### Finding the pressure at which LuCrO3 (Pnma) reaches a chosen volume per atom

For LuCrO3 (Pnma), the question is what pressure gives a volume per atom of 10.04 Å³, within 0.02 Å³. Runs at different settings were calculated in VASP with PBEsol. It should be kept in mind that runs are possible only at 0, 3, 6 and 9 GPa.

The value at 0 GPa, the first setting tried, is 10.32 Å³.

Because pressure lowers the volume per atom, and the value at this point is too high, it makes sense to move to 6 GPa. This run gave 10.05 Å³.

This meets the target of 10.04 Å³ within the tolerance, and the search ends.